## Search for a target maximum zone-centre phonon frequency without LO shift in a set of crystals of four elements

Among 11 crystals of four elements, a crystal with a maximum zone-centre phonon frequency without LO shift of 702 cm⁻¹, within 20 cm⁻¹, is sought. The candidates are calculated individually with SevenNet-l3i5 in SevenNet 0.13.0. Previous calculations give the following bulk moduli for the candidates.

```
candidate   structure  bulk modulus (GPa)
Mg4TeSeS2          Cm                44.3
Ba2RuPbO6      P4/mmm               107.0
ZrHfCO           P3m1               207.9
Li2NbVS6          R-3                57.5
CsLiTa2O6       Fm-3m               184.6
RbSrFe4As4       C2/m                61.4
Ti2GeSnO6       Fm-3m               194.5
ScZn4InO7    P6_3/mmc               135.6
CaLi2ZrS4          Pc                51.6
Li4Fe3MoP4       Amm2                73.2
ZrHf2SnS8         R3m                63.3
```

Earlier results for crystals of four elements show that those with a higher bulk modulus mostly also have a higher maximum zone-centre phonon frequency without LO shift. This relation guides the choice of the next candidate.

1. The first candidate is Ba2RuPbO6, with a maximum zone-centre phonon frequency without LO shift of 607 cm⁻¹.
2. The last value being too low, ScZn4InO7 follows, with a higher bulk modulus of 135.6 GPa. It returns 627 cm⁻¹.
3. The result is too low, so a crystal with a higher bulk modulus is taken next: Ti2GeSnO6, with a bulk modulus of 194.5 GPa. It gives 854 cm⁻¹.
4. The value lies above the target. Moving to a lower bulk modulus, the next choice is CsLiTa2O6 (bulk modulus: 184.6 GPa), with the result 847 cm⁻¹.

Result: no crystal found. Judging by the results so far and the rule that guided the search, the bulk modulus of the sought crystal is expected to lie between 135.6 GPa and 184.6 GPa. No untried candidate lies in this interval. The closest result was 627 cm⁻¹, for ScZn4InO7.